Exercise: the lattice parameter a of LaTaSi2O8 (I-4m2) as a function of the pressure

For LaTaSi2O8 (I-4m2), we look for the pressure at which the lattice parameter a comes to 6.8174 Å, allowing a deviation of 0.0060 Å. Each run uses PBEsol in VASP 6.6.1. Calculations are available only at the following settings: 0, 2.5, 5 and 7.5 GPa.

A first calculation at 0 GPa returns 6.8637 Å.
So far the result is too high. We know that pressure usually shortens the lattice parameters. Following that, the next run uses 5 GPa and yields 6.7973 Å.
From a linear estimate based on the last two results, the target lies near 3.5 GPa. At 2.5 GPa, the closest setting, the result is 6.8291 Å.
Here the search ends without success. The results for 2.5 GPa and 5 GPa, two neighbouring settings, bracket the target of 6.8174 Å, and neither is close enough. We report 2.5 GPa as the closest, with 6.8291 Å. A straight line between the two would reach the target at about 3.4 GPa.